The task is to find the pressure that brings the density of Hf3Ta2Te2Se8 (P3m1) to 8.21 g/cm³, within 0.02 g/cm³. Calculations with r2SCAN+D3(BJ) in VASP 6.6.1 answer it. We restrict the search to 0, 0.5, 1, 1.5 and 2 GPa, since the setup allows runs at these settings only.

At 0 GPa, the first calculation yields 7.97 g/cm³. The result so far is too low. Since pressure raises the density, the search moves to 1 GPa, which gives 8.20 g/cm³. The result matches 8.21 g/cm³ within the tolerance, and the search stops after two runs.